Here I look among 9 crystals that contain arsenic for one with a maximum zone-centre phonon frequency without LO shift of 318 cm⁻¹ within 10 cm⁻¹, calculating each candidate in turn with r2SCAN in the unnamed plane-wave code. Known in advance is the mean atomic mass of each candidate, as follows.

```
candidate,structure,mean atomic mass (u)
Ga3As2N,I-4m2,62.17
Si3As4,P31c,54.85
ZnSiAs2,I-42d,60.83
BaFe2As2,I4/mmm,79.77
AlGa4As2P3,R3m,54.86
Cd2Si2AsP3,C2,56.10
B3SbAsP,P3m1,43.35
In3AsPN,P3m1,77.39
CoAsO3,P4mm,36.37
```

Among crystals that contain arsenic, a higher mean atomic mass has mostly gone with a lower maximum zone-centre phonon frequency without LO shift in earlier results, and this guides my choice.

I start with In3AsPN, whose maximum zone-centre phonon frequency without LO shift comes out as 498 cm⁻¹.

The result is above the target. Next I try BaFe2As2, whose mean atomic mass is higher (79.77 u), and obtain 319 cm⁻¹.

The result is within the tolerance, so this is the crystal I wanted.